Screening the formation energy of crystals of space group R3 that contain nitrogen

The search covers 11 crystals of space group R3 that contain nitrogen, looking for a formation energy of −0.929 eV/atom with a tolerance of 0.060 eV/atom. Each candidate is calculated separately with PBEsol in VASP.

The table below lists the volume per atom of every candidate, taken from earlier calculations.

| candidate | volume per atom (Å³) |
|---|---|
| ScIn5N6 | 15.3 |
| AlGa2N3 | 11.1 |
| Y2AlN3 | 14.8 |
| Al5InN6 | 11.2 |
| Ga2AsN3 | 12.5 |
| V3Al3N8 | 11.4 |
| In8AsN7 | 15.5 |
| ScAl5N6 | 11.0 |
| ScGa5N6 | 11.8 |
| Zr3Ge3N8 | 12.5 |
| AlGa5N6 | 11.2 |

Earlier results show a trend among crystals of space group R3 that contain nitrogen: the volume per atom and the formation energy mostly rise together, so a larger volume per atom points to a higher formation energy. The candidates are chosen accordingly. First, Ga2AsN3 is calculated, giving a formation energy of 0.026 eV/atom. A value that is too high calls for a smaller volume per atom, so ScAl5N6, whose volume per atom is 11.0 Å³, is calculated next, giving −1.525 eV/atom. Following a straight line through the two latest results, the target lies at a volume per atom near 11.6 Å³, so V3Al3N8 (11.4 Å³), the nearest remaining candidate, is tried and gives −0.912 eV/atom. This is the crystal that matches −0.929 eV/atom, found after three runs.